Tuning the density of CoPdO2 (R-3m) by strain along [11-20] under uniaxial stress

The question is at which strain along [11-20] under uniaxial stress the density of CoPdO2 (R-3m) reaches 7.725 g/cm³, within 0.007 g/cm³. I answer it with PBE calculations in VASP. The protocol allows runs at -1.2, 0, +1.2 and +2.4 % and at no other settings.

My first calculation is at -1.2 %, with a result of 7.815 g/cm³. So far the value is too high. It is known that stretching a crystal usually lowers its density. I therefore choose +1.2 % as the next setting and obtain 7.724 g/cm³.

That meets the target of 7.725 g/cm³ within the tolerance, and the search ends after two runs. Interpolated between the runs, the value of exactly 7.725 g/cm³ lies at about +1.17 %.